This section determines the biaxial strain in the (110) plane at which the in-plane stress of ZnCu2SiTe4 (I-42m) reaches -1.761 GPa, within 0.300 GPa. The answer is obtained from PBEsol calculations in VASP. The available runs are restricted to the settings -3, -1.5, +1.5 and +3 %.

Starting at +3 %, the calculation returns 3.018 GPa.

As the current value is too high and more stretching needs more tensile stress, the search moves to -1.5 %. The result there is -1.637 GPa.

This meets the target within the tolerance, and the search is concluded.